Which of these 10 crystals of space group Aem2 has a Debye temperature of 159 K, within 5 K? We calculate the Debye temperature one candidate at a time, using PET-OMat-S in UPET. For every candidate, the mean atomic mass is known in advance. It is given below.

<table>
<tr><th>candidate</th><th>mean atomic mass (u)</th></tr>
<tr><td>ZnIn2S4</td><td>60</td></tr>
<tr><td>CuAgHgGeSe4</td><td>95</td></tr>
<tr><td>GaInAg2Te4</td><td>114</td></tr>
<tr><td>ZrZnCu2Se4</td><td>75</td></tr>
<tr><td>MgGePb2N4</td><td>71</td></tr>
<tr><td>MgCdHg2Te3S</td><td>119</td></tr>
<tr><td>MgZnCd2Te4</td><td>103</td></tr>
<tr><td>Cd2GeSnAs4</td><td>89</td></tr>
<tr><td>VMoSi2Ge2</td><td>58</td></tr>
<tr><td>Zn2GeSnAs4</td><td>78</td></tr>
</table>

In earlier results for crystals of space group Aem2, mean atomic mass and Debye temperature mostly move in opposite directions. A higher mean atomic mass points to a lower Debye temperature. The next candidate is picked on that basis.

CuAgHgGeSe4 is calculated first and gives 182 K. Above target. Next candidate: MgZnCd2Te4, whose mean atomic mass is higher at 103 u. Result: 175 K. Too high. We choose GaInAg2Te4, with a higher mean atomic mass of 114 u. It gives 156 K. That matches the target of 159 K. This is the crystal sought.